# The mean nearest-neighbour distance of Ti5NbC2N2 (C2) as a function of biaxial strain in the (001) plane

We seek the biaxial strain in the (001) plane that brings the mean nearest-neighbour distance of Ti5NbC2N2 (C2) to 2.067 Å. The tolerance is 0.002 Å. Calculations use PBEsol in VASP. Calculations are available only at -2, -1, 0, +1 and +2 %.

The first run, at 0 %, gives 2.085 Å.

So far the value is too high. The next setting is -2 %, chosen because stretching a crystal usually moves its atoms apart. It gives 2.067 Å.

This meets the target of 2.067 Å: at -2 %, the value is 2.067 Å. The search took two runs.